The biaxial strain in the (001) plane at which the Fermi velocity of Mo (bcc) reaches 7.49 ×10⁵ m/s, within 0.02 ×10⁵ m/s, is sought by calculations with PBE in Elk. Calculations can be carried out at 0, +0.8, +1.6 and +2.4 % and at no other settings.

The first run, at +1.6 %, gives 7.64 ×10⁵ m/s. This is too high, and one run does not show which way to go, so a second run is made at 0 %. It gives 7.86 ×10⁵ m/s. From a straight line through the two most recent results, the target is expected near +2.69 %. At +2.4 %, the closest available setting, 7.48 ×10⁵ m/s is obtained. The target of 7.49 ×10⁵ m/s is thereby met within the tolerance. No further runs are needed.